## SiGe (zinc blende): adjusting strain along [001] under uniaxial stress to reach a given mean nearest-neighbour distance

The aim is to find the strain along [001] under uniaxial stress at which SiGe (zinc blende) has a mean nearest-neighbour distance of 2.4184 Å to within 0.0010 Å, using PBEsol in GPAW. The settings open to us are limited to 0, +1.2, +2.4 and +3.6 %.

The run at 0 % comes out at 2.4063 Å. Because stretching a crystal usually moves its atoms apart, a result that is too low calls for a move towards +1.2 %. That run gives 2.4107 Å. Drawing a straight line through the last two results suggests about +3.3 %. The nearest setting we can use is +3.6 %, giving 2.4208 Å. The target is enclosed by +1.2 % and +3.6 %. A run at +2.4 %, between them, yields 2.4156 Å. The search ends without a match. The results for +2.4 % and +3.6 %, which are neighbours, bracket 2.4184 Å, yet both fall outside the tolerance. +3.6 % comes closest with 2.4208 Å. Linear interpolation puts the target at about +3.0 %.

Every run mentioned above appears in the table that follows, listed in order of calculation.

| strain (%) | mean nearest-neighbour distance (Å) |
|---|---|
| 0 | 2.4063 |
| 1.2 | 2.4107 |
| 3.6 | 2.4208 |
| 2.4 | 2.4156 |